Selecting crystals that contain arsenic by their band gap

Among 8 crystals that contain arsenic, we searched for one with a band gap of 2.725 eV to within 0.040 eV. Each candidate was calculated in turn with PBE0@PBE as implemented in GPAW. Before these calculations, the structures were relaxed with PBEsol, which is a different method. The candidates and their known mean atomic mass are listed below.

| candidate | structure | mean atomic mass (u) |
|---|---|---|
| K2Be2SbAs | P-6m2 | 49 |
| CaCd2As2 | P-3m1 | 83 |
| Al2Ga2As3P | Pm | 56 |
| Al3As2P | P6_3mc | 44 |
| Al5As4P | Imm2 | 47 |
| Ca4As2O | I4/mmm | 47 |
| Ga3As2P | P6_3mc | 65 |
| Al3Ga2InAs6 | Pm | 65 |

For crystals that contain arsenic, earlier results indicate that the band gap is mostly smaller where the mean atomic mass is higher. The choice of candidates follows this trend.

For the first candidate, CaCd2As2, the band gap came out as 1.638 eV. To raise the result, the next candidate needed a lower mean atomic mass. K2Be2SbAs, with 49 u, gave 1.813 eV. With the result below the target, we turned to Al3As2P, whose mean atomic mass of 44 u is lower. It yielded 2.999 eV. Since the value was above the target, we chose a crystal with a higher mean atomic mass. The choice was Al5As4P, at 47 u, which gave 2.698 eV. It is therefore the crystal that was looked for. The search required four runs.